The pressure is sought at which the volume per atom of Zr2Co2SbP (R3m) comes to 16.83 Å³ (tolerance 0.02 Å³). Method: PBE in GPAW 26.7.0. The available settings are 0, 1.5, 3 and 4.5 GPa, and no others.

The first run, at 0 GPa, gives 17.16 Å³.

Pressure lowers the volume per atom. With the value too high, the search moves to 3 GPa, which gives 16.83 Å³.

This lies within the tolerance. Done after two runs.